## Setting the biaxial strain in the (001) plane to get the target volume per atom for W (bcc)

To see where the volume per atom of W (bcc) comes to 15.2 Å³ within 0.1 Å³, I varied the biaxial strain in the (001) plane and calculated each case with PBEsol in the unnamed code. Any run I do has to be at one of -3, -1.5, 0, +1.5 and +3 %, as no other settings are possible.

The first calculation was at 0 %. It came out at 15.7 Å³. The value so far was too high. Since stretching a crystal usually gives it more volume, I knew which side to go to, and the next run at -3 % gave 15.1 Å³. This is close enough to 15.2 Å³, and the search ended with that run.